Using PBEsol in GPAW, we search for the share of Ge replaced by Si at which BaGe2 (I4_1/amd) has a lattice parameter c of 14.466 Å, to within 0.070 Å. Calculations are available only at 0, 62.5, 87.5 and 100 %.

At 100 %, the first calculation yields 14.084 Å. Because the first run, at the end of the range, produced a value below the target, the search continued on the only side left. The run at 87.5 % gave 14.154 Å.

A straight line through the two most recent points meets the target near 32 %. The run at 62.5 %, the nearest possible setting, yields 14.295 Å. Since the last step approached the target without reaching it, we go further, to 0 %, and obtain 14.660 Å. Although 14.466 Å falls between the results for the adjacent settings 0 % and 62.5 %, neither lies within the tolerance. The closest result is 14.295 Å, from 62.5 %. A linear estimate between the two places the target at about 33 %.

For reference, the table gives all runs in the sequence in which they were performed.

```
share replaced (%)   c (Å)
100                 14.084
87.5                14.154
62.5                14.295
0                   14.660
```